Here the target is a formation energy of −2.761 eV/atom for Ca3WO6 (P2_1/c), within 0.006 eV/atom, and the quantity we vary is the share of Ca replaced by Mg. Calculations are done with r2SCAN in VASP. Keep in mind that calculations are available only at 0, 33.3, 66.7, 83.3 and 100 %, so the answer has to be one of these settings.

A first run at 33.3 % gives −3.042 eV/atom. The result falls short of the target. A second point is needed to see the trend, and at 0 % we find −3.080 eV/atom. The direction was wrong. On the other side, at 66.7 %, we find −2.813 eV/atom.

A straight line through the last two runs reaches the target at about 80 %. The nearest available setting is 83.3 %, which gives −2.775 eV/atom. We moved in the right direction but fell short, so the next run is at 100 %, further on. It gives −2.760 eV/atom. This meets the target of −2.761 eV/atom within the tolerance, so no further runs are needed. An interpolation between the calculated points puts the exact value of −2.761 eV/atom at roughly 98.9 %.